## The mean nearest-neighbour distance of crystals of four elements and how to select by it

In this exercise we search among 13 crystals of four elements for one whose mean nearest-neighbour distance is 2.35 Å within 0.02 Å. Each candidate is calculated in turn with PBEsol in VASP. Each candidate is listed below together with its mean atomic mass, which is known beforehand.

| candidate | mean atomic mass (u) |
|---|---|
| Li4Zn4P3N (P-43m) | 33 |
| AlGa3In2N6 (Cm) | 46 |
| InCuPdBi (P3m1) | 123 |
| Zn3Cd3Te4Se2 (Pm) | 100 |
| Sr2VBiO6 (P4/mmm) | 53 |
| Zr6AlSiC4 (P-6m2) | 54 |
| GeSnSb4S8 (Cm) | 67 |
| Ca8Sb4H2O (I4/mmm) | 55 |
| RbLaCuO3 (Imm2) | 56 |
| Hf2NiPtSi4 (Pm) | 90 |
| Ca2TiPtO6 (C2/m) | 42 |
| TiCo6Si3Ge3 (P6mm) | 54 |
| CuGeAsSe (R3m) | 73 |

For crystals of four elements, earlier results indicate that mean atomic mass and mean nearest-neighbour distance mostly rise together: those with a higher mean atomic mass tend to have a larger mean nearest-neighbour distance. We let this steer the search.

1. We start with Li4Zn4P3N, for which the calculation gives 2.24 Å.
2. We are below the target and therefore move to a higher mean atomic mass. For Ca2TiPtO6, at 42 u, we find 2.05 Å.
3. Contrary to our rule of thumb, Ca2TiPtO6 takes us further from the target. Clearly the mean atomic mass does not decide everything, and the search goes on. Since the result is too low, we choose CuGeAsSe, whose mean atomic mass of 73 u is higher. The calculation gives 2.36 Å.

With this result the search ends, since the crystal matches the target of 2.35 Å.